### Screening crystals of 5 elements for a target minimum direct gap

Which of 13 crystals of 5 elements has a minimum direct gap of 0.741 eV within 0.050 eV? Minimum direct gap is calculated one candidate at a time with PBE+D3(BJ) in GPAW. The formation energy of the candidates, from earlier calculations:

```
candidate,structure,formation energy (eV/atom)
ZrHfSn3Se5S5,P3m1,-0.89
KYTaBiO6,P4mm,-2.41
Al2GaIn9Te3Se9,P31m,-0.43
Bi2Sb2Te2Se3S,Pm,-0.27
Al2Ga6Te3Se3S2,Pm,-0.50
WMo3Te2Se3S3,Pm,-0.66
Bi2Sb2Te2SeS3,Cm,-0.29
KYScTaO6,P4mm,-3.08
Ga6In6TeSe9S2,P31m,-0.50
InBi2SbTe3Se3,Cm,-0.28
InBi2SbTe4S2,Pm,-0.31
W3MoTe3Se4S,Pm,-0.45
ScBi2SbTe4Se2,Pm,-0.48
```

In earlier results for crystals of 5 elements, formation energies and minimum direct gaps mostly move in opposite directions: a higher formation energy usually means a smaller minimum direct gap. This guides the choice.

1. Bi2Sb2Te2SeS3 first. Its minimum direct gap comes out as 0.527 eV.
2. Since the target is undershot, the next candidate is WMo3Te2Se3S3, whose formation energy is lower at −0.66 eV/atom, and it returns 0.778 eV.

Match found after two runs: this crystal meets 0.741 eV within tolerance.